Finding the pressure at which AlB2N3 (C2/m) reaches a target minimum direct gap

At which pressure the minimum direct gap of AlB2N3 (C2/m) comes to 3.00 eV, within 0.01 eV, is settled here by calculations with rev-vdW-DF2 in VASP. Within this work, runs are possible at 0, 0.5, 1, 1.5 and 2 GPa and at no other settings.

At 2 GPa, the first run yields 3.07 eV. A value that is too high at an end of the range leaves just one direction to go. So the search moves to 1.5 GPa. This run gives 3.03 eV. The last two runs, joined by a straight line, place the target at about 1.13 GPa. At 1 GPa, the nearest setting to that, the result is 2.99 eV. Since this result is close enough to the target of 3.00 eV, the search ends.